The task here is to find the biaxial strain in the (0001) plane at which the volume per atom of Ni6MoSi6 (P6/mmm) comes to 12.4 Å³, within 0.1 Å³. We answer it by calculation with PBE in the unnamed plane-wave code. Only a discrete set of settings can be examined here, namely -1.2, 0, +1.2 and +2.4 %.

The first run, at -1.2 %, gives 11.7 Å³. The value so far is too low. Since stretching a crystal usually gives it more volume, the next setting lies on the side that corrects this, and it is +1.2 %. It gives 12.1 Å³.

Drawing a straight line through the last two results, we expect the target at about +3.0 %. The closest setting we can use is +2.4 %. It gives 12.4 Å³. That is within the tolerance, and the search stops here.

The table below lists every run described above, in the order in which it was made.

| strain (%) | volume per atom (Å³) |
|---|---|
| -1.2 | 11.7 |
| 1.2 | 12.1 |
| 2.4 | 12.4 |